I sought, among 8 crystals that contain lithium, a crystal with an effective hole mass of 0.739 mₑ within 0.070 mₑ. The effective hole mass was computed with TPSS in VASP 6.6.1, one candidate at a time. The crystal structures used here had previously been relaxed with PBE.

For each candidate I already have the minimum direct gap from previous calculations, which the following table lists.

| candidate | minimum direct gap (eV) |
|---|---|
| Li2TaNbO6 (R3) | 3.642 |
| Li2TaNbSe6 (R3) | 0.465 |
| Li2TaSbO6 (R3) | 3.515 |
| Li2TaNbS6 (R3) | 0.987 |
| Li2TaPO6 (R3) | 4.040 |
| NaLiAl2O4 (Pc) | 4.505 |
| Li2TaAsO6 (R3) | 3.283 |
| Li3PSe4 (I-42m) | 2.039 |

My choice is guided by earlier results for crystals that contain lithium, in which those with a larger minimum direct gap mostly also show a larger effective hole mass. For Li2TaSbO6, the first candidate, I obtain 2.173 mₑ. The result is above the target. Moving to a smaller minimum direct gap, I took Li2TaNbS6, at 0.987 eV, which gives 0.697 mₑ. The search is over: this is the crystal that meets the target of 0.739 mₑ.